The aim of this numerical experiment is to find the biaxial strain in the (0001) plane at which the volume per atom of Ga4TeSe3 (P3m1) reaches 26.1 Å³, within 0.1 Å³, using PBE+D3(BJ) calculations in VASP. Runs are available at -0.5, 0, +0.5 and +1 % and at no other setting.

At +0.5 %, the starting point of the search, the result is 25.9 Å³.

As the current result is too low and stretching a crystal usually gives it more volume, the search continues on the side this indicates, with +1 %. That run gives 26.1 Å³. The search thus ends at +1 %, where the value of 26.1 Å³ agrees with the target within the tolerance. It took two runs.